The aim was to find, among 11 crystals that contain aluminium, a crystal whose formation energy is -0.29 eV/atom to within 0.04 eV/atom. Each candidate was calculated separately using LDA in CP2K.

From earlier calculations, the mean nearest-neighbour distance is already available for all candidates:

| candidate | structure | mean nearest-neighbour distance (Å) |
|---|---|---|
| Al3Ga4N7 | R3m | 1.90 |
| AlGa4InAs6 | Cm | 2.44 |
| AlIn5Bi6 | P-4m2 | 3.03 |
| Al3Ga3As2N4 | P3m1 | 1.98 |
| Al4CoNi | R-3m | 2.40 |
| Al3Ga5As5N3 | P3m1 | 2.15 |
| AlInSbAs | Pmm2 | 2.56 |
| AlGaNi12Si2 | I4/mmm | 2.41 |
| Y2ScAlN4 | P2/m | 2.23 |
| Al3GaBiAs3 | R3m | 2.47 |
| GaAlN2 | Cm | 1.89 |

The choice of the next candidate is guided by earlier results for crystals that contain aluminium, in which a larger mean nearest-neighbour distance mostly coincided with a higher formation energy.

The calculation for Al3Ga4N7, the first candidate, gives -1.21 eV/atom.

The value is too low. Moving to a larger mean nearest-neighbour distance, the next candidate was AlGa4InAs6, with 2.44 Å, and it gave -0.33 eV/atom.

This crystal is accordingly the one that was being looked for, and no further candidates need to be examined.